### Minimum direct gap of AlB3N4 (P-4m2) as a function of biaxial strain in the (110) plane

The aim here is to find the biaxial strain in the (110) plane at which AlB3N4 (P-4m2) has a minimum direct gap of 3.71 eV, within 0.02 eV. The minimum direct gap was calculated with SCAN in VASP 6.6.1. Only the settings -3, -1.5, 0, +1.5 and +3 % are accessible in these calculations.

A first run at 0 % gives 4.01 eV. The value is above the target. Since one run alone cannot tell us which way to go, we tried +1.5 % next and obtained 4.02 eV. The last step went in the wrong direction, so the next run is on the other side, at -1.5 %. It gives 3.87 eV. A straight line through the last two runs reaches the target at about -4.7 %. The nearest available setting is -3 %, which gives 3.72 eV. This is within the tolerance of the target, and the search ends here.